At which biaxial strain in the (001) plane does the strain normal to the plane of GeO2 (rutile) come to 0.334 %? The answer is found by calculations with PET-MAD-S 1.6 in UPET. A deviation of up to 0.060 % is accepted. Runs are possible only at the following settings: -1, -0.5, +0.5 and +1 %.

At +0.5 %, the first run gives −0.295 %. The value so far is too low. Since a crystal that is stretched in a plane usually gets thinner across it, the next setting is taken from the side this points to. That setting is −1 %. It gives 0.627 %. The last two results define a straight line. This line meets the target at about −0.52 %. The next run uses the nearest setting, −0.5 %, and gives 0.307 %. The result is close enough to the target. The search finishes after three runs.

All runs from this workflow are collected in the following table. They appear in the order of execution.

| strain (%) | normal strain (%) |
|---|---|
| 0.5 | −0.295 |
| −1 | 0.627 |
| −0.5 | 0.307 |